In this exercise, the band gap of 9 crystals of two elements is calculated one candidate at a time, using r2SCAN0 in VASP 6.6.1, until one comes within 0.20 eV of 3.21 eV.

The following table gives the volume per atom for each candidate, as found in earlier calculations.

```
candidate           volume per atom (Å³)
ZrS2 (CdI2 type)                   22.83
AgCl (CsCl type)                   19.58
K2S (antifluorite)                 33.84
KI (rock salt)                     44.09
SrCl2 (fluorite)                   28.30
GaSb (zinc blende)                 28.05
KBr (rock salt)                    35.94
AgI (zinc blende)                  35.57
CaSe (rock salt)                   26.13
```

To guide the choice, we rely on earlier results for crystals of two elements: where the volume per atom is larger, the band gap is mostly larger as well. We start with K2S. Its band gap is calculated to be 4.19 eV. This is too high, so the next candidate should have a smaller volume per atom: SrCl2, with 28.30 Å³. It gives 7.67 eV. Against expectation, the result for SrCl2 is further from the target. This shows that the volume per atom alone does not determine the outcome. We continue the search. To bring the value down, we pick a crystal with a smaller volume per atom: AgCl, at 19.58 Å³. This gives 3.12 eV. That is within the tolerance, so the search ends here after three runs.